## The mean nearest-neighbour distance of SnSiO4 (P2) as a function of the share of Si replaced by Ge

Using VASP with PBE, we search for the share of Si replaced by Ge at which the mean nearest-neighbour distance of SnSiO4 (P2) comes to 1.824 Å within 0.005 Å. The choice is restricted to the settings 0, 33.3, 66.7 and 100 %, since runs are possible at these values only.

The search begins at 33.3 %, with a result of 1.754 Å. Since the result is too low and the direction is not yet known, a second run at 66.7 % is needed. It yields 1.784 Å. We are heading in the right direction but are not there yet. A run at 100 %, further along, gives 1.822 Å. The result falls within the tolerance, which completes the search in three runs.